How to find the strain along [010] under uniaxial stress that gives ZrTi2GeO8 (P2) a wanted mean nearest-neighbour distance

At which strain along [010] under uniaxial stress does the mean nearest-neighbour distance of ZrTi2GeO8 (P2) reach 1.9386 Å, within 0.0010 Å? We answer this with calculations using PET-OMat-S in UPET 0.3.1. Runs are available at -1.5, 0, +1.5 and +3 % and at no other settings.

Our starting point is −1.5 %, which gives 1.9357 Å.

Our current value is too low. Because stretching a crystal usually moves its atoms apart, the next run uses +1.5 %, and the result is 1.9447 Å.

The straight line through our last two points crosses the target near −0.5 %. Running at 0 %, the closest setting, gives 1.9412 Å.

The search ends without a match. The settings −1.5 % and 0 % sit next to each other, and the target of 1.9386 Å falls between their results, yet both miss the tolerance. Of the two, 0 % comes closest with 1.9412 Å. If we draw a straight line between the two results, it meets the target at roughly −0.7 %.